Let me now determine at which pressure the mean nearest-neighbour distance of ScP (rock salt) equals 2.564 Å to within 0.005 Å. I calculate it with PBEsol, running ABINIT 10.8.3. My calculations are limited to the following settings: 0, 4, 8 and 16 GPa.

I begin at 4 GPa, which gives 2.593 Å. Since the value is too high and pressure usually brings the atoms closer together, I shift to 16 GPa. The result there is 2.519 Å.

The linear estimate from the last two runs is about 8.7 GPa. The nearest setting I can use is 8 GPa, and there I obtain 2.566 Å. This is close enough to the target of 2.564 Å, and the search ends after three runs.